Using LDA in VASP, I searched 10 crystals that contain zinc for a band gap of 1.8 eV, within 0.1 eV, one calculation at a time. I used crystal structures that had already been relaxed with PBE. I started from the known mean atomic mass of each candidate:

| candidate | structure | mean atomic mass (u) |
|---|---|---|
| ZnAgPt2 | P4/mmm | 141 |
| Zn2Cd3HgS6 | P3m1 | 72 |
| ZnCd2SeS2 | P3m1 | 72 |
| Zn6GaBi | R-3m | 84 |
| ZrZn2AuPd4 | R-3m | 106 |
| HfZn2O4 | spinel | 53 |
| Cs2Zn3SeN2 | P6/mmm | 71 |
| Zn4Si2GeSnN8 | P1 | 39 |
| ZnSiSb2 | R3m | 84 |
| MgZnO2 | Cm | 30 |

In earlier results for crystals that contain zinc, a higher mean atomic mass is mostly paired with a smaller band gap. I used that pattern to decide which candidate to try. First up is Zn2Cd3HgS6, with a band gap of 0.5 eV. Since the value is too low, I chose MgZnO2, with a mean atomic mass of 30 u, which is lower. The result is 1.8 eV. With this, the search is over: this crystal is the one I was after.